Using Quantum ESPRESSO and PBEsol, we look for the pressure at which the calculated volume per atom of CoMo2 (fluorite) equals 15.034 Å³, allowing a deviation of 0.020 Å³. The set of possible settings is fixed: runs can be made at 0, 1.5, 3, 4.5 and 6 GPa, but not at any other value.

At 0 GPa, where we start, the calculation gives 15.138 Å³. Our current result is too high, and we know that pressure lowers the volume per atom. This tells us which side of the range to search, and the next run, with 3 GPa, gives 14.942 Å³. Fitting a straight line through the last two runs, we expect the target at about 1.6 GPa, so the next run is at 1.5 GPa, the nearest possible setting. It gives 15.044 Å³. This meets the target of 15.034 Å³ within the tolerance, and the search is complete.